So, for InP (zinc blende): which share of In replaced by Al brings its bulk modulus to 72 GPa, to within 1 GPa? We'll work it out with PBEsol, using VASP 6.6.1. The runs are limited to 0, 25, 50, 75 and 100 %, with nothing in between.

We start at 50 % and get 77 GPa. That's too high, and from one run we can't tell which way to go, so we try 100 %. It gives 87 GPa.

A straight line through the last two runs hits the target at about 25 %. The nearest setting we can use is 25 %, which gives 72 GPa. This is close enough to 72 GPa, within the tolerance, so the search is done after three runs.